Among 9 crystals that contain gallium, the aim is one with a Debye temperature of 341 K, within 20 K. Candidates are calculated one after another with SevenNet-l3i5 in SevenNet. Below is the mean atomic mass of each candidate, which is already known.

```
candidate  structure  mean atomic mass (u)
Ga3In2P5          C2                 59.37
Ga3In2As5         C2                 81.34
GaInSb2        P-4m2                107.02
AlGa2N3        I-4m2                 34.74
Ga3In2Sb5         C2                104.76
ScGaP2O8         P-4                 25.38
ScGaO3           R32                 32.54
Ga3InN4        P-43m                 47.50
Cr2Ga         I4/mmm                 57.91
```

Earlier results for crystals that contain gallium show that those with a higher mean atomic mass mostly have a lower Debye temperature. I used this to choose the candidates. I started with GaInSb2. Its Debye temperature comes out as 172 K. Below the target. Ga3In2As5 has a lower mean atomic mass, 81.34 u, and gives 254 K. The linear estimate from the last two results is a mean atomic mass of about 54.09 u. The closest remaining candidate is Cr2Ga, at 57.91 u, giving 326 K. This is the crystal in question. The search is finished after three runs.